**Determination of the pressure that gives Au3Ge (Fm-3m) a prescribed lattice parameter a**

The aim is to establish the pressure for which the lattice parameter a of Au3Ge (Fm-3m) lies within 0.01 Å of 6.42 Å. To this end, runs at several settings were made with PBEsol in GPAW. The available settings are restricted to 0, 5, 10 and 15 GPa, and no intermediate values can be computed.

The first run, at 0 GPa, gives 6.55 Å.

The value obtained so far is too high. Since pressure usually shortens the lattice parameters, the next run is made at 10 GPa, which gives 6.42 Å. This result agrees with the target of 6.42 Å within the tolerance, and the search ends after two runs.